Crystals that contain nitrogen: screening by shear modulus

Using SevenNet-l3i5 in SevenNet 0.13.0, candidates from 9 crystals that contain nitrogen are calculated one after the other until one has a shear modulus within 3.0 GPa of 105.6 GPa.

The table below collects the formation energy of each candidate, known from previous calculations.

| candidate | structure | formation energy (eV/atom) |
|---|---|---|
| V2N | I4_1/amd | -0.920 |
| Ge5SnN8 | Pm | 0.001 |
| Fe5CuPd2N2 | I4/mmm | -0.143 |
| SiGe3N4O2 | P1 | -0.835 |
| Hf3TiN4 | Pm-3m | -1.772 |
| Ta2Nb2CN3 | P-6m2 | -0.746 |
| WMoN2 | Pmm2 | -0.225 |
| Zr2HfCN2 | I4mm | -1.501 |
| GaInAsN | Pm | -0.011 |

Among crystals that contain nitrogen, a higher formation energy has mostly gone with a lower shear modulus in earlier results, so the choice is made with that in mind. For Ge5SnN8, the first candidate, the calculated shear modulus is 60.9 GPa. With the value too low, SiGe3N4O2 comes next for its lower formation energy of -0.835 eV/atom, and it gives 62.3 GPa. Too low. Next is Zr2HfCN2, which has a lower formation energy (-1.501 eV/atom), giving 133.7 GPa. Too high. Next is V2N, which has a higher formation energy (-0.920 eV/atom), giving 105.1 GPa. Found it. This crystal meets the tolerance after four runs.